At which pressure does the lattice parameter c of AuSbO2 (R-3m) reach 18.230 Å, within 0.010 Å? Calculations with PBEsol in VASP can answer this. Runs were possible at a fixed set of settings only. These were 0, 2.5, 5 and 10 GPa.

We start at 0 GPa. The result is 18.198 Å. A value that is too low at an end of the range leaves just one direction to go. So the search moves to 5 GPa. This run gives 18.282 Å. A linear estimate puts the target at roughly 1.9 GPa. We try 2.5 GPa, the nearest setting, and get 18.231 Å. The target is reached, and the search ends after three runs.